Using r2SCAN in the unnamed plane-wave code, we calculate the ionisation energy of 10 films that contain magnesium one at a time until we find one at 4.10 eV, within 0.04 eV. Below are the values of band gap for all candidates, as obtained in earlier calculations.

| candidate | crystal structure | film | band gap (eV) |
|---|---|---|---|
| Mg2C(110) | antifluorite | 15.3 Å | 0.932 |
| MgH2(001) | rutile | 9.0 Å | 4.082 |
| CaMg2Sb2(10-11) | P-3m1 | 17.7 Å | 1.180 |
| MgCd4Te4S(010) | Cm | 4.6 Å | 2.595 |
| MgGeP2(010) | Pna2_1 | 16.3 Å | 1.631 |
| MgZn2Cd2Te5(11-20) | R3m | 6.7 Å | 2.148 |
| Mg2ZnSi3N6(010) | Cm | 9.2 Å | 1.784 |
| MgZnHgTe3(11-20) | P3m1 | 9.0 Å | 1.767 |
| MgS2(11-20) | R-3m | 15.9 Å | 1.400 |
| MgZn4Te5(11-20) | R3m | 8.7 Å | 2.440 |

Earlier results for films that contain magnesium show that those with a larger band gap mostly have a higher ionisation energy. We use this to guide the choice of candidates.

A first run for MgZnHgTe3(11-20) yields 5.53 eV. The result is above the target, which points to a crystal with a smaller band gap. Next is CaMg2Sb2(10-11) (1.180 eV), giving 5.16 eV. That is too high, so the next candidate should have a smaller band gap. We chose Mg2C(110), whose band gap is 0.932 eV, and it gives 4.08 eV. The result lies close enough to 4.10 eV, which makes this crystal the one we wanted. The search ended after three runs.